At which biaxial strain in the (100) plane does the density of Ga2SbAs (P-4m2) come to 5.479 g/cm³, within 0.009 g/cm³? I used PET-OMAD-S+D3(BJ) calculations in UPET to find out. My runs can be set up at 0, +0.75, +1.5 and +2.25 % and nowhere else.

At 0 %, the first run gives 5.660 g/cm³.

The current value is too high. From physics, stretching a crystal usually lowers its density. The next setting is therefore +1.5 %, and there the value is 5.543 g/cm³.

A straight line through the two latest runs points to about +2.32 %. The nearest available setting is +2.25 %, where I obtained 5.484 g/cm³.

I accepted this value, since it lies within the tolerance, and made no further runs.